This search asks at which pressure the band gap of Al4Sb2AsP (Pmm2) reaches 0.56 eV, within 0.01 eV. PBEsol calculations in VASP 6.6.1 answer it. For this question, the data set offers runs at 0, 2, 4 and 8 GPa and nowhere else.

The first run, at 8 GPa, gives 0.44 eV. A value that is too low at the outermost setting leaves only one direction open. The search therefore tries 4 GPa next and obtains 0.51 eV.

A straight line through the last two runs reaches the target at about 1.1 GPa. The nearest available setting is 2 GPa, which gives 0.54 eV. A linear estimate from the last two runs puts the target near 0.7 GPa. We run at 0 GPa, the closest setting available, and obtain 0.56 eV. This lies within the tolerance, so the search stops.

This table collects the runs described so far and keeps their order of execution.

| pressure (GPa) | band gap (eV) |
|---|---|
| 8 | 0.44 |
| 4 | 0.51 |
| 2 | 0.54 |
| 0 | 0.56 |